**Volume per atom of Si11Ge5 (Pm) and the biaxial strain in the (001) plane required for a given value**

This entry determines, by calculations with Tersoff in LAMMPS, the biaxial strain in the (001) plane that brings the volume per atom of Si11Ge5 (Pm) to 20.936 Å³ within 0.030 Å³. Calculations are available at the following settings only: -1, -0.5, 0, +0.5 and +1 %.

At 0 %, the starting point, the result is 20.796 Å³. Given that stretching a crystal usually gives it more volume, a value that is too low points towards +0.5 %. The run at that setting gives 20.953 Å³. The result meets the target within the tolerance, and the search stops here, after two runs.